# The density of GaAs (zinc blende) as a function of strain along [111] under uniaxial stress

For GaAs (zinc blende), we search for the strain along [111] under uniaxial stress that gives a density of 5.38 g/cm³ within 0.01 g/cm³. The runs use PET-OMAD-S in UPET. Calculations are available only at -4.5, -3, -1.5 and 0 %.

The first run, at 0 %, gives 5.29 g/cm³. So far the value is too low. The next setting is -1.5 %, chosen because stretching a crystal usually lowers its density. It gives 5.34 g/cm³. A straight line through the last two points meets the target near -2.7 %. We take -3 %, the nearest setting, which gives 5.38 g/cm³. This value is close enough to 5.38 g/cm³. The search is complete after three runs.